# The share of Mo replaced by Ta needed for a target lattice parameter a in ReMo3Te4S4 (Pm)

Goal: find the share of Mo replaced by Ta that brings the lattice parameter a of ReMo3Te4S4 (Pm) to 5.778 Å, give or take 0.008 Å. Method: PBE+D3(BJ), code: VASP 6.6.1. The setup allows runs at 0, 33.3, 66.7 and 100 % and at nothing in between.

Starting point: 66.7 %, which gives 5.823 Å. Above target. To learn which way the value moves, we run at 0 % as well and obtain 5.722 Å.

From the last two runs, a straight line predicts the target at roughly 37 %. The nearest setting on offer is 33.3 %. It yields 5.776 Å. This is within the tolerance, and the search is complete after three runs.